### The biaxial strain in the (0001) plane at which Ba2LaSbO6 (R-3) reaches the wanted in-plane stress

The aim was an in-plane stress of −3.831 GPa for Ba2LaSbO6 (R-3), within 0.400 GPa, by adjusting the biaxial strain in the (0001) plane. All runs were PBE calculations in SIESTA 5.4.2. We can run at -2, -1, +1 and +2 %, but not at anything in between or beyond those.

I started at +1 %, which gave 1.985 GPa. So far the value had come out too high. As more stretching needs more tensile stress, the sensible next step was −1 %, and that run gave −1.909 GPa. A straight line through the last two runs reaches the target at about −2.0 %. The nearest available setting is −2 %, which gave −3.637 GPa. That falls within the tolerance, so no further runs were needed.